Among 9 crystals that contain carbon, which reaches a minimum direct gap of 6.769 eV to within 0.200 eV? Calculations with the unnamed code at the HSE06 level, one crystal at a time, decide it. Prior to these runs, each structure was relaxed with PBEsol. Known values of the mean atomic mass for the candidates:

| candidate | structure | mean atomic mass (u) |
|---|---|---|
| AlCuC2O6 | R-3 | 21.05 |
| Li2CO3 | C2/m | 12.31 |
| Au2SeC2SN2 | Pm | 69.63 |
| SnC3O8 | C2 | 23.56 |
| In2CS | P3m1 | 68.43 |
| Lu4TeSeC2 | R3m | 116.31 |
| In4TeSeC2 | R3m | 86.23 |
| TiC2O6 | C222 | 18.65 |
| ZrSi3C4 | P3m1 | 27.94 |

The choice is guided by earlier results for crystals that contain carbon: where the mean atomic mass is higher, the minimum direct gap is mostly smaller.

The search begins with SnC3O8, at 4.819 eV.

Below the target, hence Li2CO3 next, whose mean atomic mass of 12.31 u is lower. Result: 6.726 eV.

This lies close enough to the target of 6.769 eV, which makes this crystal the answer.